# How the pressure changes the mean nearest-neighbour distance of Hg3PbTe3Se (P4/mmm)

Our task concerns Hg3PbTe3Se (P4/mmm). We look for the pressure at which its mean nearest-neighbour distance is 2.9350 Å, within 0.0030 Å. The calculations use PBEsol and run in Quantum ESPRESSO. Only the following settings can be chosen for a run: 0, 1.5, 3, 4.5 and 6 GPa.

First we try 0 GPa. We obtain 2.9697 Å.

The current value is too high. Here the physics helps, since pressure usually brings the atoms closer together. The next setting is therefore 3 GPa. It gives 2.9370 Å. That is what we wanted. The target of 2.9350 Å is reached within the tolerance, and the search ends after two runs.